### Searching crystals of three elements for a target maximum zone-centre phonon frequency without LO shift

The task: find one of 10 crystals of three elements whose maximum zone-centre phonon frequency without LO shift is 188 cm⁻¹, within 20 cm⁻¹. We calculate candidates one by one with PBEsol in GPAW. Here is the mean nearest-neighbour distance of each candidate, as known from earlier calculations.

| candidate | mean nearest-neighbour distance (Å) |
|---|---|
| HfTa3C4 (Pmmm) | 2.227 |
| HfSiC2 (P-4m2) | 1.994 |
| CrIn2O6 (P-31m) | 1.912 |
| CdCuO2 (P4/mmm) | 2.235 |
| ScAlAs2 (P-4m2) | 2.514 |
| Mg2ZnO3 (P-3m1) | 2.109 |
| SiPbC2 (R3m) | 1.970 |
| AlAuSe2 (I-42d) | 2.458 |
| ZnCd3Se4 (P-43m) | 2.521 |
| InNiSb (half-Heusler) | 2.675 |

Among crystals of three elements, a larger mean nearest-neighbour distance mostly goes with a lower maximum zone-centre phonon frequency without LO shift, as earlier results show. This guides our next pick.

SiPbC2 goes first. It gives 809 cm⁻¹. This is too high. So we pick a crystal with a larger mean nearest-neighbour distance: ZnCd3Se4, with 2.521 Å. It gives 198 cm⁻¹. This is within the tolerance of the target, and the search stops after two runs.